Calculations with PBE+D3(BJ), carried out in GPAW 26.7.0, are used to find the number of layers that brings the band gap of HfS2 (CdI2 type) to 1.00 eV, within 0.01 eV. The data cover the settings 1, 2, 3 and 5 layers and no others.

The first run, at 1 layer, gives 1.21 eV.

Too high a value at the very first setting, which lies at one end of the range, leaves settings on one side only. Of these, 2 layers is tried next and gives 1.13 eV.

Moving further in the same direction, to 3 layers, gives 1.09 eV.

A further step in the same direction, to 5 layers, returns 1.00 eV.

The search is complete after four runs, since the result lies within the tolerance.